## Sheets that contain tellurium screened for a target electron affinity

This entry records the search for a crystal, among 10 sheets that contain tellurium, with an electron affinity of 3.980 eV, within 0.020 eV. The electron affinity is calculated with r2SCAN in VASP, one candidate at a time. The crystal structures had been relaxed with rev-vdW-DF2 before these calculations were performed. Earlier calculations provide the band gap for every candidate, as given in the following table.

| candidate | form | band gap (eV) |
|---|---|---|
| PbSb2Te4 | 2 layers | 0.532 |
| CrSiTe3 | single layer | 0.844 |
| GeBi2Te4 | 2 layers | 0.849 |
| SnSb2Te4 | single layer | 0.828 |
| CrGeTe3 | 2 layers | 0.616 |
| WMoTe4 | single layer | 1.203 |
| GeSnSb4Te8 | single layer | 0.692 |
| MoTe2 | 4 layers | 0.962 |
| WTe2 | single layer | 1.209 |
| GeSb2Te4 | 2 layers | 0.395 |

In earlier results for sheets that contain tellurium, those with a larger band gap have, for the most part, a smaller electron affinity. The selection of candidates takes this into account. The search begins with WTe2, for which the calculated electron affinity is 3.598 eV. With the value too low, GeBi2Te4 is chosen next for its smaller band gap of 0.849 eV. The calculation returns 4.139 eV. A straight line through the last two results puts the target at a band gap of about 0.955 eV. Among the remaining candidates, MoTe2 comes nearest, with 0.962 eV, and it gives 3.967 eV. This lies within the tolerance around the target of 3.980 eV, so this crystal is the one sought. The search required three runs.